# Finding the right surface energy among films with (11-20) faces

We want a crystal with a surface energy of 0.8 J/m², within 0.1 J/m², from a list of 9 films with (11-20) faces. Method: PBEsol, program: VASP 6.6.1, one candidate per run.

The table below gives the mean nearest-neighbour distance of each candidate, taken from earlier calculations.

```
candidate           crystal structure   film  mean nearest-neighbour distance (Å)
Sn2PbTe2Se(11-20)                P3m1  4.4 Å                                2.846
Al5SbAs4(11-20)                   R3m  6.1 Å                                2.470
AlGa2In2As5(11-20)                R3m  8.3 Å                                2.492
ZnCoTe2(11-20)                    R3m  6.2 Å                                2.473
SbAs(11-20)                       R3m  6.1 Å                                2.597
TaNbC2(11-20)                    R-3m  9.4 Å                                2.157
Al3GaInP5(11-20)                  R3m  7.8 Å                                2.353
GaAgTeSe(11-20)                  P3m1  9.6 Å                                2.520
B3SbAs2(11-20)                   P3m1  3.5 Å                                2.012
```

Among films with (11-20) faces, a larger mean nearest-neighbour distance mostly goes with a lower surface energy in earlier results. We use that to guide the choice. The first run is ZnCoTe2(11-20), giving 0.4 J/m². Below target. Next is Al5SbAs4(11-20), with a smaller mean nearest-neighbour distance (2.470 Å). Result: 0.8 J/m². This is the crystal we were looking for, found after two runs.